We seek the thickness of a hydrogen-capped film with (110) faces that brings the minimum direct gap of Si (diamond) to 1.9 eV. The tolerance is 0.1 eV. Calculations use HSE06@PBE in GPAW. Structural relaxation was done separately, with PBE. Calculations are available only at 3.9, 7.7, 11.6 and 15.5 Å.

Run one uses 3.9 Å and gives 2.9 eV. The search began at an end of the available settings. That result exceeds the target. The next candidate is 11.6 Å, on the only side left. It yields 1.6 eV. The target lies between the results at 3.9 Å and 11.6 Å. The next run, at 7.7 Å, gives 1.9 eV. This value is close enough to 1.9 eV. The search is complete after three runs.